# Finding the biaxial strain in the (001) plane for a target minimum optical phonon frequency in SnSiO4 (Cmmm)

The question is at which biaxial strain in the (001) plane the minimum optical phonon frequency of SnSiO4 (Cmmm) reaches 120.4 cm⁻¹, within 1.0 cm⁻¹. Calculations with PBEsol in VASP 6.6.1 answer it. The only settings that can be computed are -2, -1, 0, +1 and +2 %.

A first calculation at 0 % yields 135.0 cm⁻¹.

This is too high. With one run, the right direction is unknown. The second run uses −1 %. Its result is 128.2 cm⁻¹.

The last two runs define a straight line. That line meets the target at about −2.1 %. The next run is at the nearest available setting, −2 %, and gives 120.5 cm⁻¹.

This is within the tolerance of the target. The search stops here.